Which crystal should we pick? The candidates are 10 crystals of space group C2/c. The goal is an electronic permittivity of 4.0, within 0.1. We compute the electronic permittivity of each candidate separately, with r2SCAN in the unnamed code.

We already know the band gap of every candidate from earlier calculations. Here they are.

```
candidate  band gap (eV)
CaMgSi2O6           5.96
CaZnSi2O6           4.98
YNbO4               4.15
CaCdSi2O6           4.28
Ta2O5               3.67
BiO2                1.64
NaNbO3              4.17
NaLiNb2O6           4.23
VAg3O4              1.16
LiNbO3              4.08
```

Here a rule from crystals of space group C2/c helps. As the band gap goes up, the electronic permittivity mostly goes down in these crystals. We choose accordingly.

We begin with VAg3O4. Its calculated electronic permittivity is 5.7. Too high, so the next pick has a larger band gap. That is Ta2O5, at 3.67 eV, and it comes out at 5.1. Since the value exceeds the target, the next candidate should have a larger band gap. This is CaZnSi2O6, at 4.98 eV, which yields 3.1. A linear estimate from the last two results points to a band gap near 4.39 eV. The closest remaining candidate is CaCdSi2O6, with 4.28 eV. Its result is 3.0. With CaCdSi2O6, we got further from the target, not closer. The rule of thumb failed here. Other factors matter besides the band gap. The search continues. Since the value is too low, a crystal with a smaller band gap is chosen next. This is LiNbO3, with 4.08 eV, and it gives 4.0. That is our crystal. In total we made five runs.